**Finding the share of Al replaced by In that gives AlN (wurtzite) a chosen band gap**

At which share of Al replaced by In does the band gap of AlN (wurtzite) reach 4.3 eV, to within 0.2 eV? Calculations with optB88-vdW in VASP 6.6.1 are used to find out. Before these calculations, the structures were relaxed with r2SCAN. Calculations can be run only at the following settings: 0, 25, 50, 75 and 100 %.

The search starts at 25 %. The result there is 2.3 eV. This is below the target. With only one result, the direction is not yet known, so a second run at 75 % is needed. It yields 0.4 eV. The last step went the wrong way, so the next run is at 0 %, on the other side. It gives 4.4 eV. Since this is close enough to 4.3 eV, the search ends at this point. Between the runs, the value should equal 4.3 eV exactly at about 1.2 %, by interpolation.

The table below lists every run described above, in the order in which it was carried out.

```
share replaced (%)  band gap (eV)
25                            2.3
75                            0.4
0                             4.4
```